## Worked example: the strain along [0001] under uniaxial stress at which Li3As (P6_3/mmc) reaches a given mean nearest-neighbour distance

We wish to know the strain along [0001] under uniaxial stress at which the mean nearest-neighbour distance of Li3As (P6_3/mmc) comes to 2.6130 Å, give or take 0.0010 Å. Calculations with RPBE, carried out in SIESTA 5.4.2, will settle the question. The calculations can be carried out only at the following settings: 0, +1, +2 and +3 %.

The first run, at 0 %, gives 2.6026 Å.

As the current value is too low and stretching a crystal usually moves its atoms apart, the search moves to +1 %. This gives 2.6131 Å.

This lies within the tolerance, so we are finished after two runs.